# The strain along [100] under uniaxial stress at which Co2NiSi6 (I4/mmm) reaches a target transverse strain

Which strain along [100] under uniaxial stress yields a transverse strain of -0.533 % (within 0.060 %) for Co2NiSi6 (I4/mmm)? We answer with r2SCAN calculations in the unnamed code. Only -2, -1, +1 and +2 % are available as settings for the runs.

The search begins at -2 %, which gives 0.640 %.

The current result is too high. We use the fact that a crystal that is stretched in one direction usually shrinks across it and choose +1 % as the next setting. This run gives -0.283 %.

A linear estimate puts the target at about +1.8 %. The closest available setting is +2 %, which yields -0.546 %.

That is close enough to the target -0.533 %, and the search ends. It takes three runs in total.